The pressure that brings ZnSnO2 (P4mm) to a chosen lattice parameter a

Which pressure puts the lattice parameter a of ZnSnO2 (P4mm) at 3.8668 Å, allowing 0.0020 Å either way? Runs with rev-vdW-DF2 in VASP 6.6.1 provide the answer. The calculations could be run only at 0, 1.5, 3 and 6 GPa.

At 0 GPa, the first calculation yields 3.8819 Å.

The value stands too high at this point. Because pressure usually shortens the lattice parameters, the right move is clear. The search goes to 1.5 GPa. There it finds 3.8672 Å. That is within the tolerance, so the search ends here.